The question is which biaxial strain in its plane gives Bi2BrClO2 (single layer) a minimum optical phonon frequency of 71.07 cm⁻¹, within 0.70 cm⁻¹. It was answered by calculations with PBEsol in VASP. Bear in mind that we can only look at -2, -1, 0, +1 and +2 %, since those are the settings for which runs can be done here.

A first calculation at +1 % yields 61.48 cm⁻¹.

This falls short of the target, but a single run cannot tell which way to go. A second run at +2 % gives 52.20 cm⁻¹.

A straight line through the last two runs reaches the target at about 0.0 %. The nearest available setting is 0 %, which gives 67.73 cm⁻¹.

The change went the right way but too little. Pushing on to -1 % gives 71.03 cm⁻¹.

That meets the target within the tolerance, which ends the search after four runs.